## Matching a wanted effective hole mass within crystals that contain selenium

The aim is to find, among 12 crystals that contain selenium, one whose effective hole mass comes to 0.166 mₑ, within 0.009 mₑ. I ran PBE+D4 in CP2K for one candidate at a time. The table below lists the minimum direct gap of each candidate, taken from earlier calculations.

```
candidate,structure,minimum direct gap (eV)
CdSe,zinc blende,0.56
Cd5Se2S3,R3m,0.64
In2SeS,P-3m1,0.49
InSbSe3,R3m,0.52
MgZn2Se2S,I-4m2,1.80
Al4TeSeS2,R3m,1.13
MgZn2Se3,I-4m2,1.59
Al2Se3,R3,1.17
ZnCd3Te2Se2,Pm,0.39
GaInSe2,P6_3mc,0.37
MgZnSe2,R3m,1.54
Ga2TeSe,P-3m1,0.30
```

In my earlier results for crystals that contain selenium, those with a larger minimum direct gap mostly also have a larger effective hole mass. I used this to guide the choice, but only within crystals that contain selenium.

1. The first candidate was Al2Se3. Its effective hole mass came out as 1.137 mₑ.
2. Too high. I picked Ga2TeSe next, with a smaller minimum direct gap of 0.30 eV, and obtained 0.103 mₑ.
3. From a linear estimate through the last two results, the target lies near a minimum direct gap of 0.35 eV. The closest remaining candidate is GaInSe2, at 0.37 eV. It gave 0.129 mₑ.
4. To bring the value up, I turned to a crystal with a larger minimum direct gap. That was In2SeS, at 0.49 eV, which gave 0.165 mₑ.

That matches the target of 0.166 mₑ within the tolerance, which makes this crystal the one sought. The search took four runs.